**Setting the mean nearest-neighbour distance of Mg2ZnPd (P4/mmm) by adjustment of strain along [110] under uniaxial stress**

For Mg2ZnPd (P4/mmm), the strain along [110] under uniaxial stress is varied until the calculated mean nearest-neighbour distance equals 2.696 Å within 0.001 Å. All runs use LDA in GPAW. Calculations are available only at the following settings: -3, -2, -1 and 0 %.

A first calculation at 0 % yields 2.708 Å.

The value so far is too high. Since stretching a crystal usually moves its atoms apart, the next run uses -2 %, which gives 2.688 Å.

A linear estimate from the last two runs places the target near -1.2 %. The run is therefore made at -1 %, the closest available setting, and gives 2.696 Å.

This satisfies the tolerance, and the search is concluded.